Calculations with PBE+D3(BJ) in Quantum ESPRESSO 7.5 are used to find the biaxial strain in the (100) plane at which the in-plane stress of BiSbTe2Se (C2/m) comes to 1.0 GPa, within 0.2 GPa. Runs are possible at -3, -1.5, +1.5 and +3 % and at no other settings.

A first run was made at -3 %, giving -2.4 GPa. The result so far is too low. Given that more stretching needs more tensile stress, the appropriate next setting is +1.5 %, and the value obtained with it is 1.1 GPa. As the target is reached within the tolerance, the search is stopped. Two runs were made in all. The setting that would give exactly 1.0 GPa is estimated at about +1.37 % by interpolation between the runs.